Which of 10 selenium vacancies has a defect formation energy of 1.63 eV, within 0.10 eV? The defect formation energy is calculated for one candidate at a time, with SevenNet-l3i5 in SevenNet. The table lists the outward shift of the neighbours of each candidate, taken from earlier calculations.

| candidate | crystal structure | defect | mean outward shift of neighbours (Å) |
|---|---|---|---|
| Zn2SeS | P3m1 | Se vacancy, −3% biaxial strain in the (0001) plane, cell of 35 atoms | -0.304 |
| ThGeSe | I4/mmm | Se vacancy, cell of 29 atoms | 0.050 |
| Sb2Se3 | – | Se vacancy (3-fold site), sheet, cell of 34 atoms | 0.086 |
| In2CdSe4 | P-42m | Se vacancy, cell of 27 atoms | -0.101 |
| Pt2TeSe3 | – | Se vacancy (site 1 of 3), sheet, cell of 23 atoms | 0.041 |
| SnSe2 | – | Se vacancy, sheet, cell of 35 atoms | 0.312 |
| Cd2TeSe | C222 | Se vacancy (site 2 of 2), cell of 23 atoms | -0.210 |
| Zn4TeSeS2 | R3m | Se vacancy, cell of 31 atoms | -0.072 |
| Ta4GaSe8 | F-43m | Se vacancy (4-fold site), cell of 25 atoms | -0.108 |
| Zn6TeSe3S2 | P3m1 | Se vacancy (site 1 of 3), cell of 35 atoms | -0.392 |

The choice here is guided by earlier results for selenium vacancies: a larger outward shift of the neighbours mostly comes with a lower defect formation energy.

The first candidate is the Se vacancy in Sb2Se3, and its defect formation energy comes out as 0.78 eV. The result lies below the target. The next candidate therefore has a smaller outward shift of the neighbours: the Se vacancy in Zn4TeSeS2, at -0.072 Å, which gives 3.41 eV. Next comes the Se vacancy in Pt2TeSe3, whose outward shift of the neighbours of 0.041 Å is closest to the linear estimate of 0.035 Å. Its result is 1.39 eV. The search ends here without a match. From the results so far and the rule that guided the search, the wanted crystal should have an outward shift of the neighbours between -0.072 Å and 0.041 Å, but none of the untried candidates falls in that range. The closest result came from the Se vacancy in Pt2TeSe3, at 1.39 eV.